Finding the strain along [100] under uniaxial stress at which Si3GeO8 (P2/m) reaches a chosen mean nearest-neighbour distance

Using LAMMPS with rigid-ion Morse, several runs were made to find the strain along [100] under uniaxial stress at which Si3GeO8 (P2/m) has a mean nearest-neighbour distance of 1.8020 Å, allowing a difference of 0.0020 Å. Only a fixed set of settings is available for the runs, namely -3.6, -2.4, -1.2 and 0 %.

Starting at 0 %, the calculated value is 1.8261 Å.

Because stretching a crystal usually moves its atoms apart, and the value at this point is too high, it makes sense to move to -2.4 %. This run gave 1.8019 Å.

The result is within the tolerance, so the search is complete after two runs.